# Which of the crystals that contain lanthanum has the wanted mean nearest-neighbour distance

Among 9 crystals that contain lanthanum, I searched for one with a mean nearest-neighbour distance of 2.087 Å, to within 0.030 Å, calculating candidates one by one with SevenNet-0+D3(BJ) in SevenNet. For each candidate the table gives the known mean atomic mass.

```
candidate  structure  mean atomic mass (u)
LaTaO4          P2/c                 63.98
La2TaAlO7       Cmmm                 54.34
LaZnSbO       P4/nmm                 85.51
LaBiO3          Pmm2                 79.18
LaYI2O2         Imma                 85.60
LiLa4GaO8       C2/m                 54.31
LaAl2BiO6      I-42m                 49.78
LaYAlGaO6         R3                 42.05
NaLaS2          R-3m                 56.51
```

For crystals that contain lanthanum, earlier results suggest that the mean nearest-neighbour distance is mostly larger when the mean atomic mass is higher. I pick the next candidate with this in mind.

Starting with LaTaO4, I obtain a mean nearest-neighbour distance of 2.011 Å. That is too low, so I take a crystal with a higher mean atomic mass: LaZnSbO, with 85.51 u. It gives 2.559 Å. Too high, so I move to a lower mean atomic mass and pick LaBiO3 (79.18 u). The result is 2.314 Å. This entry ends the search. Judging by the computed values and the rule I followed, the target crystal would need a mean atomic mass from 63.98 u to 79.18 u. I could not find an untried candidate within those bounds. Of all results, LaTaO4's 2.011 Å was the closest.